Finding a target minimum direct gap among crystals of space group Imm2

Among 15 crystals of space group Imm2, we look for a minimum direct gap of 4.2 eV, to within 0.2 eV, running r2SCAN in VASP 6.6.1 for one candidate after another. All crystal structures had been relaxed with PBEsol before these calculations.

Known values of mean atomic mass for the candidates are as follows.

| candidate | mean atomic mass (u) |
|---|---|
| BaCaZr2O6 | 45.59 |
| Ga5SbAs2P2 | 68.22 |
| SiGe | 50.36 |
| Zn3Te2Se | 88.39 |
| Al2GaAsP2 | 43.43 |
| CsRbIn2BrCl5 | 70.52 |
| Zn3SnO4 | 47.36 |
| In5SbAs2P2 | 90.77 |
| InB2P3 | 38.23 |
| Cd2HgSe2S | 102.57 |
| MgZnHg3Te5 | 132.95 |
| Cd3Pb5O8 | 93.83 |
| YAlGaN3 | 37.94 |
| MgZrAl2O6 | 26.55 |
| Al5SbAs2P2 | 46.85 |

For crystals of space group Imm2, a higher mean atomic mass has mostly gone with a smaller minimum direct gap in earlier results. The choice is guided by that.

With CsRbIn2BrCl5 as the starting point, the result is 1.9 eV. Since the result falls short of the target, MgZrAl2O6 follows, with a lower mean atomic mass of 26.55 u, and yields 4.1 eV. Target reached: MgZrAl2O6 gives 4.1 eV, close enough to 4.2 eV, after two runs in all.